Selecting by minimum direct gap among crystals that contain selenium

My question here is which of 12 crystals that contain selenium reaches a minimum direct gap of 1.759 eV, with a tolerance of 0.060 eV. I answered it by calculating candidates one after another with LDA (VWN) in FLEUR MaX-R8.1. Before these calculations, I relaxed the structures with a different method, r2SCAN+D3(BJ).

The following table shows the mean atomic mass for each candidate, known in advance.

```
candidate           mean atomic mass (u)
PtSnSe4 (P2/m)                    104.95
Sc2Sb2Te3Se3 (Pm)                  95.31
ZrSe2 (P2_1/c)                     83.06
SnSeS (P3m1)                       76.58
MgSe2 (Pa-3)                       60.75
ZnSe (zinc blende)                 72.18
ZrPtSe2S2 (Pm)                     84.73
ZrSe2 (CdI2 type)                  83.06
SnSeS (P2/m)                       76.58
BeSe (P-3m1)                       43.99
Al2SeS (R3m)                       41.25
AlSe (C2/m)                        52.98
```

Earlier results for crystals that contain selenium show that those with a higher mean atomic mass mostly have a smaller minimum direct gap. I use this to guide the choice of the next candidate.

A first calculation, for ZrPtSe2S2, gives 0.617 eV.

This is too low, so I turned to a crystal with a lower mean atomic mass: MgSe2, whose mean atomic mass is 60.75 u. It gives 1.759 eV.

This crystal is the one sought, and two runs were enough to find it.